# Selecting among crystals of space group I4mm that contain oxygen by mean nearest-neighbour distance

Among 10 crystals of space group I4mm that contain oxygen, one with a mean nearest-neighbour distance of 2.0546 Å, to within 0.0100 Å, is sought. Each candidate is calculated in turn with MACE-MPA-0 in MACE. The table lists the known mean atomic mass of every candidate.

```
candidate	mean atomic mass (u)
LaYMgO4	45.2
SnPbSeO2	87.4
Ba2Zr3NbPb2O12	62.4
Rb6PbO5	66.7
BaTiCuO4	44.7
BaCaTiO4	41.3
LaLuMgO4	57.5
ZrSnPb2O6	72.0
CuSnO2	53.6
SrLaCuO4	50.6
```

Among crystals of space group I4mm that contain oxygen, a higher mean atomic mass has mostly gone with a larger mean nearest-neighbour distance in earlier results. The search uses this to pick the next candidate.

For SrLaCuO4, the first candidate, the mean nearest-neighbour distance comes out as 2.1225 Å. Too high, so the search moves to a lower mean atomic mass. BaTiCuO4, with 44.7 u, gives 2.0616 Å. This is the crystal that was looked for, and the search ends.